The task is to find the biaxial strain in the (100) plane that brings the band gap of TiO2 (I4_1/amd) to 2.171 eV, within 0.010 eV. Each run uses PBEsol in Quantum ESPRESSO. Only the settings -1.5, 0, +1.5 and +3 % are available for this search.

The initial setting is 0 %, and the result is 2.102 eV. The result lies below the target. A second run at +3 % shows the direction and gives 2.205 eV. A straight line through the two latest results meets the target near +2.0 %. The closest available setting is +1.5 %, which gives 2.149 eV. Between the neighbouring settings +1.5 % and +3 % the result passes 2.171 eV, yet neither setting reaches the tolerance. The search reports +1.5 % as the closest, with 2.149 eV, and estimates from a straight line that the target lies at about +2.1 %.